The goal is the biaxial strain in the (0001) plane that brings the mean nearest-neighbour distance of La2ScAlO6 (R-3) to 2.045 Å, with a tolerance of 0.002 Å. The runs use PBEsol in Quantum ESPRESSO. Our setup supports runs at -1.6, -0.8, 0, +0.8 and +1.6 % only.

At 0 %, the first calculation yields 2.026 Å. The value so far is too low. Since stretching a crystal usually moves its atoms apart, the search moves to +0.8 %, which gives 2.035 Å.

A straight line through the two latest results meets the target near +1.69 %, so the next run uses +1.6 % and returns 2.045 Å. The target of 2.045 Å is met within the tolerance, so no further run is needed.